Among 15 bismuth-doped crystals, one was sought with a change in volume per atom of 3.261 %, within 0.300 %. The r2SCAN calculations, run in the unnamed code, took one candidate at a time.

For each candidate, the distance to the site's neighbours was known from previous calculations. These values are collected in the following table.

| candidate | crystal structure | defect | mean distance to neighbours (Å) |
|---|---|---|---|
| GaN | wurtzite | Bi-doped, cell of 36 atoms | 2.282 |
| CaAl2O4 | P2_1/m | Bi-doped, cell of 28 atoms | 2.601 |
| ZnCd3HgSe5 | Cm | Bi-doped, cell of 40 atoms | 2.798 |
| Mg2Cd3Se5 | I-4m2 | Bi-doped, cell of 50 atoms | 2.843 |
| CaF2 | fluorite | Bi-doped, cell of 24 atoms | 2.505 |
| TiZnO3 | R3c | Bi-doped, cell of 40 atoms | 2.141 |
| Ti2Sn | P6_3/mmc | Bi-doped, cell of 36 atoms | 2.962 |
| TiMo3N4 | P-6m2 | Bi-doped, cell of 32 atoms | 2.430 |
| GeTe | R3m | Bi-doped, cell of 54 atoms | 3.027 |
| TlAgTe | Pnma | Bi-doped, cell of 24 atoms | 2.909 |
| Ag | P6_3/mmc | Bi-doped, cell of 48 atoms | 3.000 |
| CoNi2S4 | spinel | Bi-doped, cell of 28 atoms | 2.567 |
| Cd4Te3S | Pmm2 | Bi-doped, cell of 32 atoms | 2.830 |
| GeSnO4 | Cmmm | Bi-doped, cell of 24 atoms | 2.168 |
| WO3 | P2_1/c | Bi-doped, cell of 32 atoms | 2.071 |

Earlier results for bismuth-doped crystals showed that those with a larger distance to the site's neighbours mostly had a smaller change in volume per atom, and this guided the choice.

1. The first candidate was Bi-doped TlAgTe, with a change in volume per atom of -0.055 %.
2. Since the value was below the target, Bi-doped TiMo3N4 was tried next, with a smaller distance to the site's neighbours of 2.430 Å. The result was 4.018 %.
3. A linear estimate from the last two results pointed to a distance to the site's neighbours of roughly 2.519 Å. The closest candidate left was Bi-doped CaF2 (2.505 Å), which gave 4.263 %.
4. With Bi-doped CaF2, the result drifted away from the target, showing that the distance to the site's neighbours was not the whole story. The search carried on. With the result too high, the next pick was Bi-doped CaAl2O4, whose distance to the site's neighbours was larger at 2.601 Å. It gave 3.383 %.

This was the crystal in question, since its value lay within the tolerance of the target.